Among 10 crystals of two elements, a crystal is sought whose minimum direct gap equals 5.38 eV to within 0.20 eV. Candidates are calculated one after the other with TASK in VASP 6.6.1. All values refer to crystal structures that had been relaxed with HSE06 in an earlier step.

The table below lists the candidates together with their mean atomic masses, which are already known.

```
candidate           mean atomic mass (u)
HfS2 (Pca2_1)                       80.9
ZnTe (P6_422)                       96.5
La2O3 (P-3m1)                       65.2
BaO (NiAs type)                     76.7
BP (zinc blende)                    20.9
BN (zinc blende)                    12.4
Mg3N2 (P6_3/mmc)                    20.2
InBr (Cmcm)                         97.4
CdTe (zinc blende)                 120.0
GaAs (wurtzite)                     72.3
```

Among crystals of two elements, a higher mean atomic mass has mostly gone with a smaller minimum direct gap in earlier results, and the search makes use of this. For ZnTe, the first candidate, the calculated minimum direct gap is 1.53 eV. As the value falls short of the target, the next candidate is chosen with a lower mean atomic mass. This is La2O3 (65.2 u), which yields 5.39 eV. The result matches the target of 5.38 eV, so this is the crystal that was looked for.